**Screening crystals that contain copper for a target volume per atom**

I search 14 crystals that contain copper for a volume per atom of 12.138 Å³, within 0.200 Å³, calculating each candidate in turn with PBEsol in the unnamed code. I start from the known mean atomic mass of the candidates, listed here.

\begin{tabular}{lr}
\hline
candidate & mean atomic mass (u) \\
\hline
CuAg2 (I4/mcm) & 93.1 \\
Cu2AgPt (I-4m2) & 107.5 \\
Ta2CuRu (Cmmm) & 131.6 \\
AlCu2Pt (P-3m1) & 87.3 \\
YCuO2 (P6\_3/mmc) & 46.1 \\
CuRuMo2 (Cmmm) & 89.1 \\
Sr2CuO3 (Immm) & 47.8 \\
Zn7CuO8 (Amm2) & 40.6 \\
Cu4Mo (I4/m) & 70.0 \\
ZnCu3O4 (Cmmm) & 40.0 \\
Al3CoNiCu (Cmcm) & 43.7 \\
Mn2Ni3Cu3 (P4mm) & 59.6 \\
BeCuN (P2\_1/c) & 28.9 \\
CdCu (CsCl type) & 88.0 \\
\hline
\end{tabular}

Among crystals that contain copper, a higher mean atomic mass has mostly gone with a larger volume per atom in earlier results, and this guides my choice.

1. For Ta2CuRu, the first candidate, the volume per atom comes out as 15.052 Å³.
2. The result is above the target. Next is AlCu2Pt, with a lower mean atomic mass of 87.3 u, which gives 13.259 Å³.
3. Linear estimate from the last two runs: a mean atomic mass of about 59.6 u. Of those left, Mn2Ni3Cu3 (59.6 u) is nearest and gives 11.337 Å³.
4. Drawing a straight line through the last two points, I expect the target near a mean atomic mass of 71.1 u. I take Cu4Mo, at 70.0 u the nearest one left, and get 12.234 Å³.

This crystal meets the target, and I end the search.